**Biaxial strain in the (0001) plane at which Si7SnC8 (P3m1) attains the wanted in-plane stress**

For Si7SnC8 (P3m1), the biaxial strain in the (0001) plane giving an in-plane stress of -14.711 GPa within 1.000 GPa is located with PBEsol calculations in the unnamed plane-wave code. Only -2.4, -1.2, +1.2 and +2.4 % are supported as settings for new runs.

A first run is made at -1.2 %, giving -6.789 GPa. It is known that more stretching needs more tensile stress. With the current value too high, -2.4 % was therefore chosen next, and -14.262 GPa was obtained. This is within the tolerance, and the search ends.